Picking out one of the crystals of space group Pmm2 that contain carbon by its bulk modulus

We're looking among 12 crystals of space group Pmm2 that contain carbon for one with a bulk modulus of 169 GPa, give or take 7 GPa. Each candidate is calculated with PET-MAD-S 1.6 in UPET 0.3.1, one after the other. Earlier calculations give us the formation energy for each candidate. They are collected here:

```
candidate	formation energy (eV/atom)
ZnGeCS	0.0207
Si3SnC4	0.0081
Sn5C3	0.7887
VWC2	-0.3000
Si5Ge2C5	0.3713
Si3PbC4	0.2449
Pb5C3	1.2539
NbMo3C2N2	-0.5390
WMoSiC	0.0104
TiWCN	-0.7579
Si3GeSnC3	0.1596
CdGeCS	0.2196
```

For crystals of space group Pmm2 that contain carbon, the formation energy and the bulk modulus have mostly moved in opposite directions in earlier results: a higher formation energy, a lower bulk modulus. That tells us where to look next. We start with Sn5C3, and its bulk modulus comes out at 94 GPa. The value is below the target, so we move to Si3PbC4, with its lower formation energy of 0.2449 eV/atom. It gives 190 GPa. Fitting a straight line through the last two results gives a formation energy near 0.3639 eV/atom. We pick Si5Ge2C5, at 0.3713 eV/atom, the nearest one left, and get 165 GPa. That is within the tolerance, so this crystal is the one we were looking for, found after three runs.